The aim was a volume per atom of 34.52 Å³ for In8Sb6AsP (Imm2), within 0.02 Å³, by varying the strain along [100] under uniaxial stress. Calculations used PBE in VASP. Only -0.75, 0, +0.75 and +1.5 % are available as settings for the runs.

A first calculation at 0 % yields 34.29 Å³. It is known that stretching a crystal usually gives it more volume. The result so far was too low, so the next setting was +1.5 %. This gave 34.51 Å³. The result is close enough to 34.52 Å³, so no further runs were needed.